Tuning the lattice parameter b of In2SbP (R3m) by share of In replaced by Ga

This run series determines the share of In replaced by Ga at which the lattice parameter b of In2SbP (R3m) reaches 4.0847 Å, within 0.0100 Å. Each run is a PBEsol calculation in VASP. Only the settings 0, 37.5, 50, 75 and 100 % are available for runs.

A first calculation is made at 0 %. It returns 4.3823 Å. With 50 %, the second run gives 4.2230 Å. It is chosen because the first run, made at the end of the range, gave a value that is too high. Only one side of the range was left to search. The linear estimate through the two latest points is 93 %. Rounded to an available setting, this is 100 %. The calculation there gives 4.0878 Å. This value lies within the tolerance. The search is complete after three runs.

All runs from this workflow are collected in the following table. They appear in the order of execution.

```
share replaced (%),b (Å)
0,4.3823
50,4.2230
100,4.0878
```